Finding a crystal with a set minimum direct gap among crystals that contain zinc

The question is which of 14 crystals that contain zinc has a minimum direct gap of 4.21 eV, within 0.10 eV. I answer it by calculating the candidates one after another with r2SCAN+D4 in the unnamed code. Here is the mean atomic mass of every candidate, known in advance.

<table>
<tr><th>candidate</th><th>structure</th><th>mean atomic mass (u)</th></tr>
<tr><td>Mg3ZnO4</td><td>R-3m</td><td>25</td></tr>
<tr><td>ZnO</td><td>R3m</td><td>41</td></tr>
<tr><td>SrZnCdAs2</td><td>P3m1</td><td>83</td></tr>
<tr><td>Mg3ZnO4</td><td>P4/mmm</td><td>25</td></tr>
<tr><td>ZnCdTe2</td><td>P3m1</td><td>108</td></tr>
<tr><td>ZnSe</td><td>R3m</td><td>72</td></tr>
<tr><td>ZnS</td><td>zinc blende</td><td>49</td></tr>
<tr><td>ZnIn2O4</td><td>spinel</td><td>51</td></tr>
<tr><td>Mg5ZnSe6</td><td>R3</td><td>55</td></tr>
<tr><td>Zn3Cd2SeS4</td><td>I-4m2</td><td>63</td></tr>
<tr><td>Mg2Zn3Te5</td><td>R3m</td><td>88</td></tr>
<tr><td>ZnCd3O4</td><td>C2/m</td><td>58</td></tr>
<tr><td>ZnTe</td><td>R3m</td><td>96</td></tr>
<tr><td>ZnS</td><td>P6_3mc</td><td>49</td></tr>
</table>

Among crystals that contain zinc, earlier results show that a higher mean atomic mass mostly goes with a smaller minimum direct gap. I let this guide which candidate to try.

The first candidate is SrZnCdAs2, with a minimum direct gap of 0.54 eV. Since the result is too low, I moved to Mg3ZnO4 (R-3m), whose mean atomic mass is lower at 25 u. The result is 4.20 eV. This crystal is the one that matches the target of 4.21 eV, so the search is complete.